# Setting the pressure for a given band gap of Si2GeCO8 (P3)

The question is at which pressure the band gap of Si2GeCO8 (P3) reaches 4.48 eV, within 0.03 eV. It is answered by PBEsol+D3(BJ) calculations in SIESTA. Prior to these calculations, the structures were relaxed with PBE. The runs are restricted to 0, 5, 10 and 15 GPa.

A first run at 0 GPa gives 3.99 eV. Too low a value was returned by the first run, made at an extreme setting. This left settings on a single side, of which 10 GPa was taken next. It gave 4.41 eV. The last step went the right way but not far enough, so 15 GPa is tried next. It gives 4.50 eV. The result lies close enough to the target, and no further runs are needed. In total, three runs were made. About 13.89 GPa is obtained by interpolation as the setting for exactly 4.48 eV.